## Search for a target ionisation energy among films that contain sulfur

Calculations with LDA in CP2K 2026.2, made for one candidate at a time, are used to identify which of 12 films that contain sulfur has an ionisation energy of 5.856 eV, within 0.050 eV. The geometries come from an earlier relaxation with PBEsol.

For each candidate, the band gap is known from earlier calculations and is given here.

```
candidate          crystal structure                    film  band gap (eV)
GaInTeS(100)                  Pmn2_1                   8.2 Å           0.42
In2CS(11-20)                     R3m                   7.6 Å           0.53
PbS(11-20)                 NiAs type                   8.1 Å           0.78
Zn2SeS(10-10)                 P6_3mc                  16.8 Å           1.43
Al2CS(11-20)                     R3m                   6.9 Å           1.04
ZnS(11-20)                    P6_3mc                   9.5 Å           2.47
Zn3Cd2SeS4(11-20)                R3m                   7.9 Å           1.81
Zn3Hg2SeS4(11-20)                  –  8 Å, Se at the surface           1.45
Ag2GeS3(100)                  Cmc2_1                  17.5 Å           0.76
Pb5TeSeS3(11-20)                 R3m                   8.6 Å           1.05
Ge3TeSeS(010)                     Cm                   5.9 Å           0.58
MnCdSeS(11-20)                   R3m                   3.8 Å           0.42
```

Among films that contain sulfur, a larger band gap has mostly gone with a higher ionisation energy in earlier results. The choice of candidate follows this. As a starting point, MnCdSeS(11-20) is calculated, giving an ionisation energy of 4.863 eV. The value is below the target. Moving to a larger band gap, the search turns to Zn3Cd2SeS4(11-20) (1.81 eV), which gives 6.022 eV. A linear estimate puts the target at a band gap of about 1.61 eV. Of the remaining crystals, Zn3Hg2SeS4(11-20) is nearest, at 1.45 eV, and it yields 5.828 eV. The result matches the target of 5.856 eV within the tolerance, so this is the crystal that was looked for.